## Matching a wanted minimum direct gap within crystals of space group Pm

Which of 14 crystals of space group Pm has a minimum direct gap of 1.15 eV, within 0.09 eV? The minimum direct gap is calculated for one candidate at a time with LDA in SIESTA. The mean atomic mass of each candidate is already known and listed below.

```
candidate   mean atomic mass (u)
ZrHf3Se2S6                  81.4
W2Mo2Se7S                   95.4
Ga2Sb2As3P                  79.8
HfSi2N4                     41.5
Zn5HgS6                     60.0
Sn2Pb2Se3S                 115.1
Si3Sn3N8                    39.5
WTeSe                      130.1
Li2H2SO                     10.7
W4SeS7                      86.6
TaVO5                       44.6
WSnO5                       54.6
ZrHf3Se3S5                  85.3
Mo4Te3Se5                   96.8
```

Previous work on crystals of space group Pm shows that their mean atomic masses and minimum direct gaps mostly move in opposite directions, which guides the selection.

1. For Mo4Te3Se5, calculated first, the result is 0.89 eV.
2. Too low. The next candidate should have a lower mean atomic mass, so we take W4SeS7 (86.6 u). Its result is 1.36 eV.
3. Based on a straight line through the last two values, the target lies at a mean atomic mass of approximately 91.2 u. The closest candidate not yet calculated is W2Mo2Se7S, at 95.4 u, and its result is 1.08 eV.

The search ends with W2Mo2Se7S: its value of 1.08 eV meets the target.